# Screening crystals that contain gallium for a prescribed band gap

Among 10 crystals that contain gallium, one is to be found whose band gap equals 0.610 eV within a tolerance of 0.100 eV. The candidates are calculated one after another, with revPBE+D3 in SIESTA.

The volume per atom of each candidate is known from earlier calculations and is listed in the table below.

| candidate | structure | volume per atom (Å³) |
|---|---|---|
| AlGa3O6 | Cm | 10.5 |
| Ga2O3 | C2/m | 10.9 |
| GaSe | P-6m2 | 25.6 |
| AlGaO3 | R3c | 9.3 |
| Ga4SbP3 | P-43m | 22.9 |
| Ga2TeSe | R3m | 28.7 |
| GaIn2As3 | I-4m2 | 27.5 |
| GaS | P-6m2 | 22.0 |
| Ga4AsP3 | P-43m | 21.5 |
| GaIn3As4 | P-43m | 27.9 |

Among crystals that contain gallium, a larger volume per atom has mostly been found to go with a smaller band gap. The choice of candidates is guided accordingly.

For AlGa3O6, taken first, the band gap comes out as 2.474 eV. Since the result exceeds the target, the next candidate should have a larger volume per atom. GaS is chosen (22.0 Å³), and 1.474 eV is obtained. As the result is too high, GaIn2As3 is taken next, its volume per atom of 27.5 Å³ being larger. The calculation gives 0.000 eV. Drawing a straight line through the two most recent results places the target near a volume per atom of 25.2 Å³. The candidate closest to this is GaSe (25.6 Å³), which yields 0.593 eV. This crystal meets the target within the tolerance, and no further candidates are examined after four runs.